Which of 12 films that contain cadmium has a work function of 3.22 eV within 0.05 eV? To answer this, the work function was calculated candidate by candidate using PBEsol in GPAW. The candidates and their mean nearest-neighbour distances, as obtained in earlier calculations, are as follows.

| candidate | crystal structure | film | mean nearest-neighbour distance (Å) |
|---|---|---|---|
| CdSnAsP(11-20) | R3m | 6.4 Å | 2.5454 |
| In2CdSn3(010) | – | 10 Å, Cd at the surface | 3.0543 |
| MgZn2CdO4(010) | Amm2 | 11.8 Å | 1.9411 |
| LaCd2Au9(0001) | – | 7 Å, Cd at the surface | 2.8568 |
| CrCdTeS(11-20) | P3m1 | 5.7 Å | 2.4303 |
| GaCdNiSn(10-10) | – | 7 Å, Ga at the surface | 2.4959 |
| Zr3Cd(111) | Cu3Au type | 5.1 Å | 2.9812 |
| Y2CdAuPb2(110) | – | 10 Å, Cd at the surface | 2.9065 |
| Hf4CdAu(110) | – | 9 Å, Cd at the surface | 2.8705 |
| Al2Cd(100) | – | 7 Å, Cd at the surface | 2.7704 |
| LaInCd2(111) | – | 8 Å, Cd at the surface | 3.1473 |
| LiCdAg2(110) | Heusler | 4.6 Å | 2.7954 |

For films that contain cadmium, earlier results indicate that the work function tends to be smaller when the mean nearest-neighbour distance is larger. This was used to select the next candidate.

The calculation for MgZn2CdO4(010), taken first, yields 5.50 eV. The value lies above the target. LaInCd2(111), whose mean nearest-neighbour distance is larger at 3.1473 Å, was calculated next and gives 3.20 eV. The result matches the target of 3.22 eV within the tolerance, so this is the crystal sought.